# Worked exercise: searching crystals that contain sulfur for a given band gap

Problem: among 15 crystals that contain sulfur, find one with a band gap within 0.100 eV of 2.498 eV. Method: G0W0@PBE, in VASP, calculating one candidate after another. The crystal structures used here had been relaxed beforehand with PBEsol. The following table gives the known mean atomic mass of each candidate.

| candidate | structure | mean atomic mass (u) |
|---|---|---|
| Na4SeS | P4/mmm | 33.8 |
| SiSeS | I2_12_12_1 | 46.4 |
| Zn4SeS3 | P3m1 | 54.6 |
| SiGeS4 | I-4 | 38.2 |
| Zn2HgSeS2 | P3m1 | 79.1 |
| La3BePS4 | P-43m | 65.0 |
| LiGaS2 | P-3m1 | 35.2 |
| SnS | wurtzite | 75.4 |
| AlGaIn2S6 | P1 | 51.9 |
| Be3Te2S | Cc | 52.4 |
| BeCd2S3 | P3m1 | 55.0 |
| InTlS2 | P6_3/mmc | 95.8 |
| Mg2TeS | P4/mmm | 52.1 |
| VTl3SeS3 | R3m | 104.9 |
| LiTaS2 | P6_3/mmc | 63.0 |

We can be guided by a trend seen before in crystals that contain sulfur: those with a higher mean atomic mass mostly have a smaller band gap.

Our first choice is SnS, which gives 0.912 eV.

The result is below the target. The next candidate should have a lower mean atomic mass, so we take SiGeS4 (38.2 u) and obtain 3.802 eV.

The linear estimate from the last two results is a mean atomic mass of about 55.0 u. We take BeCd2S3, whose mean atomic mass of 55.0 u is nearest, and obtain 2.586 eV.

This is the crystal we were looking for, so the search ends after three runs.